This search seeks the biaxial strain in the (110) plane at which the density of Si5Ge3 (P-43m) equals 3.510 g/cm³ within 0.008 g/cm³, computed with PET-OMat-S in UPET 0.3.1. The accessible settings are restricted to -3, -2, -1 and 0 %.

At 0 %, the result is 3.455 g/cm³. The current value is too low, and stretching a crystal usually lowers its density. The search therefore moves to −2 %, with 3.561 g/cm³. The linear estimate is about −1.0 %. Its nearest available setting, −1 %, returns 3.508 g/cm³. This meets the target: −1 % gives 3.508 g/cm³, after three runs in total.